Which of 11 films that contain nitrogen has a maximum atomic spin moment of 2.46 μB, within 0.08 μB? To answer this, PBEsol calculations in the unnamed code were run for one candidate at a time. Earlier calculations had already given the density of states near the Fermi level for every candidate. These values are shown in the table.

| candidate | crystal structure | film | DOS within 0.2 eV of the Fermi level (states/eV per atom) |
|---|---|---|---|
| ZrTi3CrN5(110) | I4mm | 8.6 Å | 0.38 |
| Ti3Cr2N5(100) | C2/m | 8.5 Å | 0.42 |
| Ti2CrN3(001) | Immm | 13.1 Å | 0.38 |
| Ti9N2O7(10-11) | – | 7 Å, N at the surface | 0.51 |
| Sr3MnN3(0001) | P6_3/m | 5.2 Å | 0.57 |
| Ti3CrCN3(010) | Cm | 4.5 Å | 0.54 |
| Ti3CrN4(010) | C2/m | 5.9 Å | 0.47 |
| TaCrN2(010) | Cm | 4.1 Å | 0.70 |
| Th2CoN3(100) | Immm | 3.5 Å | 0.57 |
| Zr4CrN5(010) | Immm | 6.8 Å | 0.34 |
| Zr2Ti2VN5(010) | Imm2 | 4.4 Å | 0.61 |

For films that contain nitrogen, earlier results indicated that the maximum atomic spin moment was mostly smaller when the density of states near the Fermi level was higher. Candidates were picked on that basis.

Candidate 1, Sr3MnN3(0001), gave a maximum atomic spin moment of 0.44 μB. Below target, so the search moved to a lower density of states near the Fermi level: Zr4CrN5(010) (0.34 states/eV per atom) gave 2.48 μB. This crystal met the target, so the search stopped here.